Which of these 11 crystals that contain tellurium has a minimum direct gap of 3.55 eV, to within 0.10 eV? We find out by calculating candidates one after another with r2SCAN+D3(BJ) in VASP 6.6.1. The geometries were taken as relaxed with PBE, a different method from the one used for these results. Each candidate's mean atomic mass is known beforehand and is listed here.

| candidate | mean atomic mass (u) |
|---|---|
| CsKTeCl6 (F-43m) | 56.92 |
| In4Te2SeS (Pm) | 103.19 |
| Li2Te (antifluorite) | 47.16 |
| K2Hg3Ge2Te8 (C2) | 123.07 |
| Lu4Te3O3 (Cm) | 113.07 |
| LaBiTe3 (Cmcm) | 146.14 |
| BiSb3Te5Se (Cm) | 129.12 |
| TeO2 (P2_12_12_1) | 53.20 |
| Al4Te2SeS (Pm) | 59.27 |
| La2ZnP2Te (P-6m2) | 88.79 |
| Ga4Te2SeS (Pm) | 80.64 |

For crystals that contain tellurium, earlier results point to a trend: as the mean atomic mass goes up, the minimum direct gap mostly goes down. So a higher mean atomic mass suggests a smaller minimum direct gap, and we pick accordingly. For the first candidate, Al4Te2SeS, the minimum direct gap is 1.83 eV. Since the value is too low, we try Li2Te, which has a lower mean atomic mass of 47.16 u. Result: 3.80 eV. Linear estimate from the last two results: a mean atomic mass of about 48.70 u. Among the candidates left, TeO2 is closest (53.20 u) and gives 3.49 eV. This is the crystal we were looking for, so the search stops after three runs.